I search for the strain along [0001] under uniaxial stress at which the band gap of GaAlN2 (P3m1) comes to 2.537 eV, accepting a deviation of 0.010 eV. Each run is a PBEsol calculation in VASP. Only the following settings can be computed: -1, 0, +1 and +2 %.

My first calculation is at 0 %, and the result is 2.729 eV.

Too high. I need a second run to see which way to move, and at +1 % I obtain 2.637 eV.

A linear estimate from the last two runs puts the target at about +2.1 %. I use the nearest setting, +2 %, and obtain 2.537 eV.

With this I have met the target of 2.537 eV after three runs.